## Finding the share of Hf replaced by Nb that gives HfC (rock salt) a chosen density

I want to find the share of Hf replaced by Nb at which HfC (rock salt) has a density of 7.76 g/cm³, within 0.20 g/cm³. For this I use PBE in Quantum ESPRESSO. My calculations are limited to the following settings: 0, 25, 50, 75 and 100 %.

At 50 % I obtain 10.33 g/cm³. That is too high, and a single run does not tell me which way to go, so I try 0 % next. This gives 12.57 g/cm³.

The direction was wrong, so I turn round and go to 75 %. This gives 9.08 g/cm³. The last step went the right way but not far enough, so I go on to 100 %. This gives 7.74 g/cm³. The result lies within the tolerance of the target, so I am done after four runs.